## Finding the thickness of a film with (11-20) faces that gives GaInAs2 (R3m) a chosen ionisation energy

For GaInAs2 (R3m), the task is to find the thickness of a film with (11-20) faces at which the ionisation energy equals 4.968 eV to within 0.008 eV. The runs below are PBE calculations done in GPAW. Keep in mind that the settings are fixed in advance. Only 4.2, 6.3, 8.4 and 10.6 Å can be used.

As a starting point, we take 4.2 Å. The result is 5.205 eV. The first run was made at an extreme setting, and the result was above the target. This leaves settings on one side only. We therefore try 8.4 Å next and obtain 4.966 eV. Since this is close enough to 4.968 eV, the search is complete.